## Which biaxial strain in the (100) plane gives Zn2SiGeN4 (Pc) the volume per atom we want?

For Zn2SiGeN4 (Pc), which biaxial strain in the (100) plane gives a volume per atom of 11.212 Å³, within 0.010 Å³? I find out by running PBE calculations in Quantum ESPRESSO. Keep in mind that the calculations cover just -0.5, 0, +0.5 and +1 %. Values in between were not computed.

I begin with 0 %, which yields 11.123 Å³. The current result is too low. I use the fact that stretching a crystal usually gives it more volume to choose the side, and run +0.5 %. The result is 11.209 Å³. The result lies within the tolerance, so I am done after two runs.